AlBPN (P3m1): pressure required for a target volume per atom

For AlBPN (P3m1), the aim is a volume per atom of 11.10 Å³, within 0.02 Å³, by adjusting the pressure. Each run is calculated with PET-OMat-S+D3(BJ) in UPET. Runs could be performed at 0, 2, 4 and 8 GPa and at no other settings.

Starting at 0 GPa, the result is 11.35 Å³.

The value so far is too high. Since pressure lowers the volume per atom, the next setting is 4 GPa, which gives 11.09 Å³.

The search thus ends after two runs, the target of 11.10 Å³ being met within the tolerance.